### Pressure needed for a chosen lattice parameter a in K4Cd2CS2 (P4/mmm)

Which pressure brings the lattice parameter a of K4Cd2CS2 (P4/mmm) to 5.001 Å within 0.007 Å? Runs with PBE in VASP answer this. The search is limited to 0, 0.5, 1, 1.5 and 2 GPa. Runs at other settings are not possible.

At 1 GPa, the first run gives 4.934 Å. The current value is too low, and pressure usually shortens the lattice parameters. We therefore try 0.5 GPa and get 4.969 Å.

The linear estimate is about 0.04 GPa. We use 0 GPa, the nearest setting, and obtain 5.005 Å. That matches 5.001 Å within the tolerance, and the search is done.

The following table gives every run in sequence.

| pressure (GPa) | a (Å) |
|---|---|
| 1 | 4.934 |
| 0.5 | 4.969 |
| 0 | 5.005 |